For 8 crystals of space group Immm that contain oxygen, a band gap of 1.88 eV is sought, within 0.09 eV. One candidate at a time is calculated, using rSCAN in VASP. Before these calculations, the structures had been relaxed with PBEsol.

The candidates are listed below, with their known mean atomic mass.

| candidate | mean atomic mass (u) |
|---|---|
| SiSn3O8 | 43 |
| VWO4 | 50 |
| Ge3SnO8 | 39 |
| GeSn3O8 | 46 |
| Mg3Zn2O5 | 28 |
| AgPt2SbO4 | 85 |
| KNa3Br2O | 41 |
| Hf2TiSnO8 | 54 |

Earlier results are available for crystals of space group Immm that contain oxygen. They show that those with a higher mean atomic mass mostly have a smaller band gap, and the candidates are chosen accordingly.

1. For VWO4, taken first, a band gap of 0.00 eV is found.
2. Too low a value is found. Next comes Ge3SnO8, whose mean atomic mass is lower, at 39 u. The result is 1.82 eV.

The crystal sought has therefore been found.